At which pressure does the lattice parameter a of Y3Ni13B2 (P6/mmm) reach 4.884 Å, within 0.002 Å? This is answered here by calculations with PET-OMat-S in UPET. Keep in mind that runs exist only for 0, 1.5, 3 and 4.5 GPa, so the answer must be one of these settings.

The search starts at 3 GPa, and the value there is 4.899 Å. The value so far is too high. Since pressure usually shortens the lattice parameters, the next setting to try is 4.5 GPa, which gives 4.884 Å. This meets the target within the tolerance, and the search stops after two runs.